The aim is to find which of 9 films with (101) faces that contain silicon has a surface energy of 1.7 J/m², within 0.1 J/m². The surface energy is calculated with PBE in VASP, one candidate at a time. The mean nearest-neighbour distance of each candidate is already known from earlier calculations and is listed in the table below.

| candidate | crystal structure | film | mean nearest-neighbour distance (Å) |
|---|---|---|---|
| CoNiSi4(101) | P4/mmm | 9.3 Å | 2.3081 |
| Ta2Si(101) | I4/mcm | 9.8 Å | 2.5863 |
| CoIrSi4(101) | P4/mmm | 9.6 Å | 2.3291 |
| WSi2(101) | I4/mmm | 6.0 Å | 2.5542 |
| EuCo2Si2(101) | I4/mmm | 3.6 Å | 2.3533 |
| TaSi2(101) | I4/mmm | 9.1 Å | 2.6046 |
| LaMn2Si2(101) | I4/mmm | 3.8 Å | 2.4971 |
| Pt2Si(101) | I4/mmm | 9.8 Å | 2.4191 |
| NiRuSi4(101) | P4/mmm | 12.8 Å | 2.3310 |

In earlier results for films with (101) faces that contain silicon, candidates with a larger mean nearest-neighbour distance have mostly had a higher surface energy. This is used here to narrow the choice.

We begin with TaSi2(101), for which the calculation gives 2.1 J/m².

As the result exceeds the target, we turn to a crystal with a smaller mean nearest-neighbour distance, namely LaMn2Si2(101) (2.4971 Å), which yields 1.7 J/m².

The result falls within the tolerance, so this crystal is the one sought, found after two runs.